**The mean nearest-neighbour distance of crystals of space group R-3 that contain oxygen: a targeted search**

Calculations with MACE-MPA-0+D3(BJ) in MACE are used to identify which of 12 crystals of space group R-3 that contain oxygen has a mean nearest-neighbour distance of 2.060 Å, within 0.010 Å. The candidates are treated one at a time.

The following table gives the mean atomic mass of every candidate, which is known in advance.

| candidate | mean atomic mass (u) |
|---|---|
| Sc6TeO12 | 31 |
| La2AlGaO6 | 47 |
| Sr2ScBiO6 | 53 |
| Li2NbVO6 | 25 |
| In6WO12 | 56 |
| KTaO3 | 54 |
| Li8HfO6 | 22 |
| CdSnO3 | 56 |
| Ba6Na2TaBiO12 | 66 |
| Sc2O3 | 28 |
| Al2O3 | 20 |
| MgSnO3 | 38 |

Among crystals of space group R-3 that contain oxygen, a higher mean atomic mass has mostly gone with a larger mean nearest-neighbour distance in earlier results, and the search makes use of this.

Starting with CdSnO3, the calculation gives a mean nearest-neighbour distance of 2.100 Å. As the value exceeds the target, the next candidate is chosen with a lower mean atomic mass. This is Sr2ScBiO6 (53 u), which yields 2.181 Å. Against the rule of thumb, Sr2ScBiO6 lies further from the target than the previous candidate. The mean atomic mass alone therefore does not determine the result, and the search proceeds. Since the value is too high, a candidate with a lower mean atomic mass follows, namely MgSnO3 with 38 u. The calculation gives 2.051 Å. Having reached the target after three runs, the search ends with this crystal.